To find the pressure at which CdSiAs2 (P3m1) attains a volume per atom of 22.94 Å³, within 0.05 Å³, we performed a series of LDA calculations with Quantum ESPRESSO. Since runs are possible only at 0, 1, 2 and 3 GPa, the answer is restricted to these values.

The first calculation, at 0 GPa, gives 23.68 Å³. It is known that pressure lowers the volume per atom. As the current result was too high, this pointed to 1 GPa as the next setting, and the run there gave 23.31 Å³. Drawing a straight line through the last two points suggests that the target is reached at roughly 2.0 GPa. At the nearest available setting, 2 GPa, the calculation yields 22.96 Å³. This is close enough to the target of 22.94 Å³ to fall within the tolerance, which ended the search.